**Finding the biaxial strain in the (010) plane that gives Ga2O3 (C2/m) the wanted minimum direct gap**

At what biaxial strain in the (010) plane does the minimum direct gap of Ga2O3 (C2/m) come to 3.57 eV, within 0.01 eV? This is settled by calculations with GPAW 26.7.0 using HSE06@PBE. Structural relaxation preceded the calculations and was performed with PBE. Calculations are available only at -0.5, 0, +0.5 and +1 %, so the answer has to be drawn from these settings.

The opening run is made at -0.5 % and returns 3.72 eV. A value that is too high at the very end of the range leaves only the settings on one side to be tried, and the search accordingly moved to 0 %, where the result was 3.67 eV. A straight line through the last two runs reaches the target at about +1.00 %, and the nearest available setting, +1 %, gives 3.57 eV. Since this meets the target of 3.57 eV within the tolerance, the search ended here, having required three runs in all.